The question for SnO2 (rutile) is at which biaxial strain in the (100) plane its maximum zone-centre phonon frequency without LO shift reaches 883.72 cm⁻¹, within 2.00 cm⁻¹. We are answering it with rigid-ion Morse calculations in LAMMPS. Runs are only possible at -3.6, -2.4, -1.2 and 0 %.

The first run, at 0 %, gives 857.33 cm⁻¹.

A value that is too low from the very end of the range narrows things down to one side. Our next run therefore used -1.2 %, and it returned 868.10 cm⁻¹.

From the last two points, a straight line hits the target at roughly -2.9 %. The closest setting on offer is -2.4 %, with a result of 878.54 cm⁻¹.

The last step helped but did not reach the target, so we continued to -3.6 %. The result is 888.28 cm⁻¹.

This search finds no suitable setting. The results for -3.6 % and -2.4 %, which are neighbours, enclose 883.72 cm⁻¹ without either falling inside the tolerance. -3.6 % gets closest, with 888.28 cm⁻¹, and a linear interpolation suggests about -3.0 % would be needed.

For reference, the full set of runs follows in the order they were carried out.

<table>
<tr><th>strain (%)</th><th>max. phonon at Γ, no LO shift (cm⁻¹)</th></tr>
<tr><td>0</td><td>857.33</td></tr>
<tr><td>-1.2</td><td>868.10</td></tr>
<tr><td>-2.4</td><td>878.54</td></tr>
<tr><td>-3.6</td><td>888.28</td></tr>
</table>